The biaxial strain in the (110) plane at which ZnCuS2 (P-4m2) attains a prescribed volume per atom

The aim is to determine the biaxial strain in the (110) plane at which the volume per atom of ZnCuS2 (P-4m2) reaches 19.078 Å³ to within 0.020 Å³. The question is addressed through calculations with PBE in VASP 6.6.1. Runs were possible at -1, 0, +1 and +2 % only, and the discussion below is confined to these settings.

Beginning at 0 %, the first run returns 18.967 Å³.

At +1 %, the calculation gives 19.068 Å³. This setting was selected because the preceding value was too low and because stretching a crystal usually gives it more volume. With this result, the target of 19.078 Å³ is met within the tolerance, and the search concludes after two runs.